Which of 11 crystals of four elements has a longitudinal speed of sound of 6.51 km/s, within 0.09 km/s? The longitudinal speed of sound is calculated with SevenNet-l3i5 in SevenNet for one candidate at a time.

Earlier calculations give the mean nearest-neighbour distance of each candidate, listed in the following table.

| candidate | structure | mean nearest-neighbour distance (Å) |
|---|---|---|
| In3AuP2Te2 | P-4m2 | 2.6659 |
| Mn4Hg2TeSe5 | P3m1 | 2.6090 |
| Cd2SiSnP4 | I-4 | 2.3790 |
| In2SiSnO7 | Cm | 1.8489 |
| Zn2Cd2Se3S | Pm | 2.4849 |
| LuGa2InO6 | Cm | 1.9608 |
| Al4NiRh2Ir | Pmm2 | 2.5641 |
| Na4MgCdCl8 | P2/m | 2.6592 |
| CaZnSn2O6 | R3 | 2.0892 |
| LuTiSi2O7 | C2/c | 1.7263 |
| Nb3AlPtW3 | R3 | 2.6154 |

For crystals of four elements, earlier results indicate that the mean nearest-neighbour distance and the longitudinal speed of sound mostly move in opposite directions: a larger mean nearest-neighbour distance tends to accompany a smaller value of longitudinal speed of sound. The choice of candidates follows this.

The search starts with LuGa2InO6, whose longitudinal speed of sound comes out as 5.20 km/s. This result is too low, so the next candidate has a smaller mean nearest-neighbour distance: LuTiSi2O7, with 1.7263 Å. It gives 6.57 km/s. With this result the search for a crystal matching 6.51 km/s is complete.